### Locating a crystal with a set density among crystals that contain selenium

Task: find which of 11 crystals that contain selenium has a density of 6.342 g/cm³, within 0.100 g/cm³. The density is calculated for one candidate at a time with LDA in SIESTA 5.4.2. The known mean atomic mass of each candidate is listed below.

```
candidate   structure  mean atomic mass (u)
Cu2ZnSnSe4      I-42m                 78.38
CdHgTeSe          R3m                129.89
ZrHfTe2Se2         Pm                113.81
MoSn2Se6          R-3                 89.69
SnPb4TeSe4        R3m                139.10
WTeSe          P6_3mc                130.14
GaSbTeSe2         R3m                 95.41
GaSe            P-6m2                 74.35
Mg2GeSe2O2         Cm                 44.45
HfSeS            P3m1                 96.51
WMoSeS3          P3m1                 75.82
```

The choice of candidates follows a trend seen earlier for crystals that contain selenium. Where the mean atomic mass is higher, the density is mostly higher as well. The search begins with GaSe, for which the result is 5.184 g/cm³. The value falls short of the target. Next is GaSbTeSe2, which has a higher mean atomic mass (95.41 u). Result: 6.313 g/cm³. This crystal meets the target, and no further candidates need to be checked.